# Finding the biaxial strain in the (0001) plane that gives NbV2N3 (P-6) a target density

We determine the biaxial strain in the (0001) plane at which the density of NbV2N3 (P-6) reaches 6.53 g/cm³ within 0.01 g/cm³, using PET-OMAD-S calculations in UPET 0.3.1. The accessible settings are limited to 0, +0.75, +1.5 and +2.25 %.

A first calculation at +2.25 % returns 6.38 g/cm³. Because stretching a crystal usually lowers its density, a result that is too low points to +1.5 % as the next setting. This run gives 6.46 g/cm³. A straight line through the last two runs reaches the target near +0.84 %. The nearest available setting, +0.75 %, gives 6.53 g/cm³. Agreement with the target of 6.53 g/cm³ is within the tolerance, which concludes the search after three runs.